The goal is a minimum direct gap of 0.6 eV for SnSe2 (CdI2 type), within 0.1 eV. We vary the biaxial strain in the (0001) plane and calculate each setting with PW91 in FLEUR MaX-R8.1. The crystal structures used here are relaxed beforehand with PBE+D3(BJ). The workflow accepts only -1, 0, +1 and +2 % as settings, so the answer has to come from this list.

Starting at −1 %, we obtain 1.0 eV. We begin at the edge of the range and get a value that is too high. This leaves one direction open, so we continue with 0 % and obtain 0.8 eV.

A straight line through the last two runs reaches the target at about +1.0 %. The nearest available setting is +1 %, which gives 0.6 eV. The result falls within the tolerance, and we stop after three runs.